The elastic constant C33 of crystals that contain tantalum and the search for a match

Calculations with PET-OMAD-S, run in UPET 0.3.1, are used here to find which of 12 crystals that contain tantalum has an elastic constant C33 of 608.50 GPa, within a tolerance of 10.00 GPa, testing one candidate at a time.

For each of the candidates, the formation energy is known from previous calculations:

| candidate | formation energy (eV/atom) |
|---|---|
| TaAl7Rh3W (P312) | -0.38 |
| Ta3SiGe2 (P-3m1) | -0.05 |
| TaW2N3 (P-6m2) | -0.65 |
| HfTaWC3 (I4mm) | -0.51 |
| TaWMoP3 (P3m1) | -0.75 |
| TaAlRu2 (P4/mmm) | -0.66 |
| TaReMoP3 (P-6) | -0.69 |
| HfTaC2 (P4/nmm) | -0.88 |
| TaNbN (P3m1) | -0.97 |
| Ta2CuRu (P4mm) | -0.11 |
| TaSi2 (P6_422) | -0.58 |
| TaW2CN2 (P-6m2) | -0.68 |

For crystals that contain tantalum, earlier results suggest a useful rule: where the formation energy is higher, the elastic constant C33 is mostly lower. This helps decide which candidate to try.

Starting with TaSi2, we find an elastic constant C33 of 391.02 GPa. The last result lies below the target, which calls for a lower formation energy. The candidate HfTaC2, at -0.88 eV/atom, yields 613.40 GPa. The target of 608.50 GPa has now been reached closely enough, and this crystal ends the search after two runs.